Calculations with r2SCAN in VASP were used to find, among 9 crystals that contain molybdenum, one whose minimum direct gap is 0.7 eV, within 0.1 eV. One candidate was calculated at a time. The calculations were done on structures that had previously been relaxed with PBE+D3(BJ). For each candidate, the mean atomic mass, which was known beforehand, is given in the following table.

```
candidate    structure  mean atomic mass (u)
Mo2TeS3           P3m1                 69.28
Mo4Se7S           P3m1                 80.72
WMoO4            P-6m2                 57.30
Mo4Te2Se3S3       P3m1                 81.01
ZrMo2O8          P-3m1                 37.37
WMoS4             Pmmn                 68.01
WMoSe2S2            Cm                 83.64
Mo4Se5S3          P3m1                 72.90
WMo2SeS5          P3m1                 68.33
```

Earlier results for crystals that contain molybdenum show that those with a higher mean atomic mass mostly have a smaller minimum direct gap, and this was used to guide the choice of candidates. First, WMoS4 was calculated, with a result of 1.6 eV. Too high a result was obtained, and the next candidate, Mo4Te2Se3S3, was picked for its higher mean atomic mass of 81.01 u. Its result is 0.6 eV. The tolerance is met, so this is the crystal that was being looked for.